Calculations with PBEsol in GPAW are carried out at several settings of share of Se replaced by S in order to determine where the mean nearest-neighbour distance of Ge2TeSe (single layer) reaches 2.5787 Å, within 0.0080 Å. Calculations are available only at the following settings: 0, 25, 50, 75 and 100 %.

The search begins at 100 %, where the result is 2.5002 Å. At the extreme setting used first, the computed value is too low. The remaining settings lie on a single side, and 75 % is taken next. It gives 2.5073 Å. Since the previous step moved toward the target without reaching it, the setting is advanced to 50 %, where the result is 2.5347 Å.

A linear estimate based on the last two results places the target near 10 %. The run is made at the closest available setting, 0 %, and yields 2.6024 Å. The straight line through the two latest results crosses the target at about 18 %. Accordingly, the next run is made at 25 %, the closest available setting. It gives 2.5600 Å. The workflow reports no setting within the tolerance. The target of 2.5787 Å falls between the results for the adjacent settings 0 % and 25 %. The smaller deviation occurs at 25 %, which gives 2.5600 Å, and a straight-line interpolation between the two results reaches the target at about 14 %.